Find the pressure that brings the density of GaInSbAs (Cm) to 5.485 g/cm³ within 0.010 g/cm³. Calculations use SevenNet-l3i5 in SevenNet. Only 0, 0.5, 1, 1.5 and 2 GPa may be used as settings for the runs.

We start at 0 GPa and obtain 5.306 g/cm³. So far the result is too low, and pressure raises the density. This points to 1 GPa, where we obtain 5.426 g/cm³. A straight line through the last two runs reaches the target at about 1.49 GPa. The nearest available setting is 1.5 GPa, which gives 5.482 g/cm³. That lies within the tolerance, and the search is complete after three runs.